Search over share of Te replaced by Se for the volume per atom of CdTe (zinc blende)

Goal: find the share of Te replaced by Se at which the volume per atom of CdTe (zinc blende) reaches 35.12 Å³, within 0.30 Å³. Calculations with r2SCAN in VASP 6.6.1. Only 0, 25, 50, 75 and 100 % are open for calculation.

The first calculation, at 50 %, returns 31.98 Å³. Result too low, direction unknown. At 25 %: 33.60 Å³. The last two runs put the target at about 2 % on a straight line. The closest setting, 0 %, gives 35.26 Å³. Done: 35.26 Å³ at 0 %. Three runs in all.